At which pressure does the lattice parameter b of NiRuGe2 (P2_1) reach 4.7730 Å, within 0.0080 Å? This is answered here by calculations with MACE-MPA-0 in MACE. For reference, the available settings are 0, 4, 8 and 12 GPa, and no others.

We begin at 12 GPa, which gives 4.7010 Å. So far the result is too low, and pressure usually shortens the lattice parameters. The search therefore continues with 8 GPa, and the value becomes 4.7269 Å. The last two points define a straight line that meets the target at about 0.9 GPa. At 0 GPa, the closest available setting, the value is 4.7978 Å. A linear estimate based on the two most recent runs points to about 2.8 GPa. Running at the nearest setting, 4 GPa, gives 4.7582 Å. The search stops here with no setting found. The target of 4.7730 Å falls between the results for the neighbouring settings 0 GPa and 4 GPa, but both miss the tolerance. The closest result is 4.7582 Å, for 4 GPa. Between them, a straight line reaches the target at about 2.5 GPa.